The question is at which pressure the mean nearest-neighbour distance of ZrVN2 (R-3m) reaches 2.1204 Å, within 0.0010 Å. I answer it with PBEsol calculations in VASP. I can run the calculations only at the following settings: 0, 2, 4, 6 and 8 GPa.

My first calculation is at 0 GPa, with a result of 2.1363 Å. So far the value is too high. It is known that pressure usually brings the atoms closer together. I therefore choose 4 GPa as the next setting and obtain 2.1259 Å. I estimate the target at about 6.1 GPa with a straight line through the previous two runs. Running at 6 GPa, the nearest setting, I obtain 2.1210 Å. This is close enough to 2.1204 Å, so no further run is needed.